Aim: find the pressure at which ZrWSi2 (Pmmm) has a lattice parameter c of 4.487 Å, within 0.006 Å. Calculations with LDA in GPAW 26.7.0. Available settings for the runs: 0, 3, 6 and 9 GPa. No other values can be run.

Run 1, at 3 GPa, gives 4.529 Å. So far the value is too high. The next run uses 9 GPa, chosen because pressure usually shortens the lattice parameters. It gives 4.454 Å. A straight line through the last two runs reaches the target at about 6.4 GPa. Nearest available setting 6 GPa: 4.490 Å. The target was 4.487 Å, and this result is within tolerance. Done.